The search is among 12 films that contain zinc. The target is an ionisation energy of 4.72 eV, within 0.06 eV. Calculations are made singly, with PBE+D3 in SIESTA. Relaxation of the structures was done beforehand, with PBEsol. Earlier work provides band gap for each candidate, as listed in the following table.

| candidate | crystal structure | film | band gap (eV) |
|---|---|---|---|
| ZnCdNCl(11-20) | R3m | 6.9 Å | 1.212 |
| ZnCd3Se2S2(11-20) | R3m | 6.2 Å | 2.000 |
| ZnSnSb2(110) | I-42d | 4.4 Å | 0.582 |
| Zn2TeSe(11-20) | R3m | 6.2 Å | 1.963 |
| MgZn3HgS5(11-20) | R3m | 7.8 Å | 2.270 |
| ZnHgTeSe(11-20) | P3m1 | 4.3 Å | 2.363 |
| MgZn3SeS3(010) | Cm | 5.8 Å | 3.084 |
| ZnSnO3(0001) | R-3 | 14.0 Å | 1.977 |
| Zn5Se2S3(11-20) | R3m | 3.9 Å | 3.368 |
| MgZnO2(110) | P4/mmm | 8.5 Å | 1.529 |
| MgZn2CdO4(11-20) | P3m1 | 8.3 Å | 1.451 |
| ZnGeN2(11-20) | R3m | 6.4 Å | 0.851 |

For films that contain zinc, earlier results indicate that band gap and ionisation energy mostly rise together. The candidates are chosen with this in mind.

First, MgZn3SeS3(010) is calculated. The result is 6.14 eV. Too high a value is found. Next comes ZnCdNCl(11-20), whose band gap is smaller, at 1.212 eV. The result is 4.73 eV. This crystal is accordingly the one looked for, and no further crystals are examined.